The question is at which biaxial strain in the (0001) plane the density of Se (P3_121) reaches 5.614 g/cm³, within 0.020 g/cm³. I answer it with PBE+D3(BJ) calculations in VASP 6.6.1. The protocol allows runs at -3, -1.5, 0, +1.5 and +3 % and at no other settings.

Run 1 is at 0 %. It gives 5.367 g/cm³. The result so far is too low. Since stretching a crystal usually lowers its density, I move to -3 %, which gives 5.606 g/cm³. This is close enough to 5.614 g/cm³, so no further run is needed.